Calculations with PET-MAD-S 1.6+D3(BJ) in UPET are carried out on 12 crystals that contain aluminium, one at a time, to find one with a maximum zone-centre phonon frequency without LO shift of 471.63 cm⁻¹, within 20.00 cm⁻¹.

The following table gives the bulk modulus of each candidate, taken from previous calculations.

| candidate | bulk modulus (GPa) |
|---|---|
| ScAl2F9 (P4/mmm) | 116 |
| AlIn2As2P (Cm) | 65 |
| Al2Ga3InSb6 (Cm) | 50 |
| AlGa2As3 (Cmc2_1) | 70 |
| Sc3Al4InN8 (R-3m) | 229 |
| Al2SbAs (R3m) | 60 |
| Al2PN (Pmc2_1) | 135 |
| AlGa4Sb5 (I-4) | 52 |
| Al8As5P3 (R3m) | 74 |
| Al2TeSe (R3m) | 26 |
| GaAlN2 (P3m1) | 198 |
| Al5SbAs3P (Imm2) | 68 |

Among crystals that contain aluminium, a higher bulk modulus has mostly been found together with a higher maximum zone-centre phonon frequency without LO shift in earlier results, and the search is directed accordingly. The search begins with Al2SbAs. Its maximum zone-centre phonon frequency without LO shift is calculated to be 357.74 cm⁻¹. As the result is too low, a candidate with a higher bulk modulus is taken next. For ScAl2F9 (116 GPa), the calculation gives 760.97 cm⁻¹. A linear estimate from the two most recent results puts the target near a bulk modulus of 76 GPa. The nearest remaining candidate is Al8As5P3 (74 GPa), which yields 465.63 cm⁻¹. The value agrees with the target of 471.63 cm⁻¹ within the tolerance, so this crystal is the one being looked for.